The task was to find the biaxial strain in the (010) plane at which the strain normal to the plane of LuScSi2O7 (C2) reached 1.7 %, within 0.2 %. This was answered with calculations using PBEsol in VASP 6.6.1. Only the settings -1.6, -0.8, +0.8 and +1.6 % were accessible to the calculations.

Starting at +1.6 %, the calculation returned -1.7 %. Because a crystal that is stretched in a plane usually gets thinner across it, a value that was too low pointed towards +0.8 %. The run at +0.8 % gave -0.9 %. A linear estimate from the last two runs put the target at about -1.80 %, so we ran at -1.6 %, the closest setting available. It gave 1.8 %. The value fell within the tolerance around the target of 1.7 %, which ended the search.